Selecting crystals of space group R3m that contain nitrogen by longitudinal speed of sound

Which of 13 crystals of space group R3m that contain nitrogen has a longitudinal speed of sound of 11.980 km/s, within 0.200 km/s? The longitudinal speed of sound is calculated with PET-MAD-S 1.6 in UPET, one candidate at a time. Earlier calculations give the mean nearest-neighbour distance of each candidate, listed below.

```
candidate   mean nearest-neighbour distance (Å)
Ga4InAs4N                                 2.317
TiMoCN                                    2.119
ZrMoCN                                    2.210
GaB4N5                                    1.571
HfTiN2                                    2.027
Al3Ga4N7                                  1.912
HfMoCN                                    2.193
InAlN2                                    1.952
CaSnNCl                                   2.482
Ti3Nb2V2N7                                2.099
TiTa2NbN4                                 2.148
Ge2SnN4                                   1.979
In5As4N                                   2.491
```

Within crystals of space group R3m that contain nitrogen, earlier results link a larger mean nearest-neighbour distance to a lower longitudinal speed of sound in most cases. Candidates are chosen with this in mind. Candidate 1, InAlN2, yields 7.147 km/s. Too low. Next is GaB4N5, whose mean nearest-neighbour distance is smaller at 1.571 Å. Result: 11.938 km/s. With this result the crystal in question is found, after two runs.